Screening crystals that contain aluminium for a target bulk modulus

Among 13 crystals that contain aluminium, we look for a bulk modulus of 55 GPa, within 7 GPa, and run PBE in VASP on one candidate at a time. The table below lists the formation energy of every candidate from earlier calculations.

| candidate | structure | formation energy (eV/atom) |
|---|---|---|
| AlTlAsP | Pmm2 | -0.159 |
| La3AlGe | Pm-3m | -0.104 |
| AlGa2InSb4 | Cm | -0.140 |
| Sc3AlO6 | R3 | -3.359 |
| AlCo2Mo | P4/mmm | -0.297 |
| AlGaPN | P222_1 | -0.475 |
| ScAl5N6 | R3 | -1.415 |
| Al2CoCu | Heusler | -0.373 |
| ZrAlB4 | Pmmm | -0.447 |
| Al4SbAsP2 | Pmm2 | -0.431 |
| LuAl2BiO6 | R3 | -2.641 |
| Al3AsP2 | Pmn2_1 | -0.577 |
| LaYAlGaO6 | R3 | -2.976 |

The search draws on earlier results for crystals that contain aluminium, in which the bulk modulus is mostly lower where the formation energy is higher.

The first candidate is Al4SbAsP2, and its bulk modulus comes out as 68 GPa. The result exceeds the target. We therefore pick AlTlAsP, whose formation energy is higher at -0.159 eV/atom, and obtain 56 GPa. This crystal meets 55 GPa, and the search concludes.